The aim of this search is an elastic constant C33 of 131.7 GPa within 3.0 GPa among 14 crystals that contain sulfur. The elastic constant C33 of each candidate was calculated individually with MACE-MPA-0 in MACE.

The table below gives the volume per atom of every candidate, taken from earlier calculations.

```
candidate	volume per atom (Å³)
Sn4SeS7 (R3m)	24.328
Be3CdTe2S2 (R3m)	21.707
MgHg3S3O (P3m1)	23.615
RbLiSO4 (P6_3)	15.803
Cd4SnTeS4 (R3m)	23.055
AlGaS3 (R-3c)	18.709
GeSn2S3 (P-3m1)	23.405
Mg3HgSeS3 (P3m1)	25.222
MnIn2AgS4 (I-42m)	24.959
Hf3As2S3 (P-62m)	20.132
Li6CS (P-6m2)	12.054
ZnPb2S3 (P-3m1)	23.299
KNbS3 (R3m)	24.310
ScAuS2 (R-3m)	23.020
```

Among crystals that contain sulfur, a larger volume per atom has mostly gone with a lower elastic constant C33 in earlier results, and I chose candidates accordingly.

The first candidate is ZnPb2S3, whose elastic constant C33 comes out as 99.9 GPa. The value is below the target. Moving to a smaller volume per atom, I calculated Be3CdTe2S2, whose volume per atom is 21.707 Å³, and found 125.6 GPa. The last two results, joined by a straight line, point to a volume per atom of about 21.329 Å³. Among those left, Hf3As2S3 is closest, at 20.132 Å³. It yields 129.8 GPa. That is within the tolerance of the target, and I stopped the search at this crystal.